# Finding a suitable effective electron mass among crystals of three elements

The question addressed here is which of 8 crystals of three elements reaches an effective electron mass of 0.157 mₑ, allowing a deviation of 0.007 mₑ. Candidates were calculated singly with PBEsol+D3(BJ) in SIESTA 5.4.2.

Values of the minimum direct gap from earlier calculations are available for all candidates and are shown in the table.

| candidate | structure | minimum direct gap (eV) |
|---|---|---|
| LiGaO2 | P4/mmm | 1.014 |
| SrSnO3 | Imma | 1.804 |
| ZnCdCl4 | C2/m | 3.937 |
| ZnSnO3 | R32 | 1.187 |
| KMgP | P4/nmm | 2.118 |
| KMgAs | P4/nmm | 1.562 |
| Mg3ZnO4 | Pm-3m | 3.500 |
| KMgSb | P4/nmm | 1.405 |

Among crystals of three elements, a larger minimum direct gap has in earlier results mostly gone together with a larger effective electron mass, and the search makes use of this. The value obtained for ZnCdCl4, the starting candidate, is 0.343 mₑ. As the result exceeds the target, the search moves to a smaller minimum direct gap. The next candidate, KMgSb (1.405 eV), yields 0.254 mₑ. To lower the result, a candidate with a smaller minimum direct gap is needed. LiGaO2, at 1.014 eV, gives 0.163 mₑ. This is the crystal that was looked for, and the search concludes after three runs.